**Finding the biaxial strain in the (100) plane at which SnSiO4 (P2) reaches a target in-plane stress**

This section determines which biaxial strain in the (100) plane brings the in-plane stress of SnSiO4 (P2) to 0.5 GPa within 0.1 GPa, using MACE-MPA-0 in MACE. Calculations are available only at -1.6, -0.8, +0.8 and +1.6 %.

At −1.6 %, the starting point, the value is −0.9 GPa.

So far the value is too low. It is known that more stretching needs more tensile stress. The next run accordingly used −0.8 % and obtained −0.5 GPa.

Since the last step did not go far enough, the setting is advanced to +0.8 %, which yields 0.5 GPa.

The result is close enough to 0.5 GPa to lie within the tolerance, so the search stops here.